Required biaxial strain in the (10-10) plane for a given maximum zone-centre phonon frequency without LO shift of Ta2CS (R-3m)

Goal: find the biaxial strain in the (10-10) plane that brings the maximum zone-centre phonon frequency without LO shift of Ta2CS (R-3m) to 715.00 cm⁻¹ within 1.00 cm⁻¹, using PET-OMAD-S calculations in UPET 0.3.1. The settings open to me are -3.6, -2.4, -1.2 and 0 %. Nothing in between can be run.

A first calculation at 0 % yields 693.53 cm⁻¹. I began at one end of the available settings. The value was too low, so the only settings left to try were on one side, and I continued with -2.4 %. It gave 710.19 cm⁻¹. A linear estimate from the last two points puts the target near -3.1 %. I ran the closest setting, -3.6 %, and got 714.92 cm⁻¹. That meets the target within tolerance. I ended the search after three runs.